The question addressed here is what biaxial strain in the (10-10) plane gives Au5Sn (R32) a density of 17.10 g/cm³, to within 0.01 g/cm³. Each step is a calculation with PBEsol, carried out in VASP. The available settings are limited to -0.8, 0, +0.8 and +1.6 %.

The first run, at +1.6 %, gives 16.92 g/cm³.

The value so far is too low. Since stretching a crystal usually lowers its density, the next run used 0 %, which gave 17.10 g/cm³. This meets the target within the tolerance, and the search finished after two runs.